For NbC (rock salt), we look for the pressure that gives a mean nearest-neighbour distance of 2.220 Å within 0.001 Å. Each run is a calculation with PBEsol in VASP. Each run must use one of the following settings: 0, 2, 4 and 6 GPa.

A first calculation is made at 0 GPa. The result is 2.224 Å.

It is known that pressure usually brings the atoms closer together. With the present value too high, the search therefore continues with 2 GPa, and the result is 2.220 Å.

With this value the target of 2.220 Å is met within the tolerance, and the search is finished.